For NbAlAs2Br2 (single layer), the question is which biaxial strain in its plane gives a film height of 3.31 Å within 0.01 Å. Each run is a PBEsol calculation in VASP 6.6.1. The entries for this crystal cover -1.6, -0.8, 0, +0.8 and +1.6 % and no other settings.

Starting at 0 %, the run gives 3.33 Å.
Since the result exceeds the target and a single run cannot show the direction, +0.8 % is tried next. The result is 3.31 Å.
The result meets the target of 3.31 Å within the tolerance. The search is complete.